Our target is a mean nearest-neighbour distance of 2.597 Å for Mg4Te2SeS (Pm), with a tolerance of 0.007 Å. The setting we vary is the share of Mg replaced by Zn, and each run uses AM05 in SIESTA. In this workflow the setting can take the values 0, 25, 50, 75 and 100 % and nothing in between.

A first run at 25 % yields 2.555 Å.

The value is too low. With only one run we cannot tell the direction, so we try 0 % next and get 2.595 Å. That is close enough to 2.597 Å to fall within the tolerance, and the search stops after two runs.